## Selecting from crystals that contain titanium by maximum zone-centre phonon frequency without LO shift

The task is to find, among 10 crystals that contain titanium, one whose maximum zone-centre phonon frequency without LO shift equals 313.6 cm⁻¹ within 20.0 cm⁻¹. Calculations with PBEsol in the unnamed plane-wave code are done one candidate at a time.

Each candidate's mean nearest-neighbour distance is available from earlier calculations. These values appear in the table that follows.

```
candidate	structure	mean nearest-neighbour distance (Å)
TiMnIrGe	F-43m	2.57
Ti3Al2W3	R32	2.55
TiH2	I4/mmm	1.90
ZrTiW2N2	Amm2	2.05
ZrHfTiN3	I4mm	2.17
TiTaRu2	P-6m2	2.62
Sr2ZrTiO6	I4/m	2.10
TiTe2	Fd-3m	2.75
TiTaCu2	Heusler	2.65
TiWN	Pmn2_1	2.06
```

For crystals that contain titanium, earlier results indicate that the mean nearest-neighbour distance and the maximum zone-centre phonon frequency without LO shift tend to move in opposite directions. This informs which candidate to try.

1. The first candidate is TiTaCu2. Its maximum zone-centre phonon frequency without LO shift comes out as 235.6 cm⁻¹.
2. The result lies below the target. We therefore turn to a crystal with a smaller mean nearest-neighbour distance: Ti3Al2W3, at 2.55 Å. Its value is 338.1 cm⁻¹.
3. A straight line through the last two results puts the target at a mean nearest-neighbour distance of about 2.57 Å. Of the remaining candidates, TiMnIrGe comes nearest, at 2.57 Å. It gives 251.3 cm⁻¹.

This search closes without a result after three runs. Its guiding rule and the values found so far point to a mean nearest-neighbour distance above 2.55 Å and below 2.57 Å. No candidate left untried lies in that window. The best approach was 338.1 cm⁻¹, for Ti3Al2W3.